This search runs through 10 crystals of space group P3m1, one LDA calculation in ABINIT at a time, until a band gap of 1.3 eV, within 0.1 eV, turns up. We take the structures as relaxed with PBE and do not relax them again.

The search can draw on the mean atomic mass, known for all candidates and listed below.

```
candidate   mean atomic mass (u)
LiYSeO                      47.7
LiYSO                       36.0
TaC                         96.5
Al3InP4                     40.0
Al3Ga2BSb6                  80.1
AlGa2AsP2                   50.5
LiYTeO                      59.9
GaInSbP                     84.3
TiHgSbN                     96.1
Ta2NbCN2                    82.5
```

Earlier results for crystals of space group P3m1 show that those with a higher mean atomic mass mostly have a smaller band gap. This trend guides the choice of candidates. First up is Ta2NbCN2, yielding 0.0 eV. Too low. We turn to Al3InP4, whose mean atomic mass is lower at 40.0 u, and obtain 1.4 eV. That matches the target of 1.3 eV, and the search ends after two runs.